This search looked for a crystal among 8 crystals that contain oxygen whose volume per atom came to 11.65 Å³ within 0.20 Å³, calculating each candidate in turn with PBEsol in VASP. Each candidate was listed with its mean atomic mass, which was known beforehand.

| candidate | structure | mean atomic mass (u) |
|---|---|---|
| Na4I2O | I4/mmm | 52 |
| Si3CO8 | Cmmm | 19 |
| La4CrWO12 | Amm2 | 55 |
| Mg2GeS2O2 | Cm | 31 |
| Au6AsPO8 | P23 | 88 |
| Li4SnO4 | I4/m | 23 |
| HfTiSn2Pb4O12 | I4mm | 74 |
| Zr2HfVO8 | Amm2 | 45 |

The choice of candidates followed earlier results for crystals that contain oxygen, in which a higher mean atomic mass mostly came with a larger volume per atom.

The search started with Na4I2O, for which the result was 24.35 Å³. This was too high, so a crystal with a lower mean atomic mass came next: Si3CO8, with 19 u. It gave 7.50 Å³. Since the value was below the target, the search moved to a higher mean atomic mass with Zr2HfVO8, at 45 u, which gave 10.57 Å³. The search was stopped at this point. Judged by the results and by the rule behind the search, the crystal sought should have had a mean atomic mass from 45 u to 52 u. None of the untried candidates lay within these bounds. The closest value recorded, 10.57 Å³, belonged to Zr2HfVO8.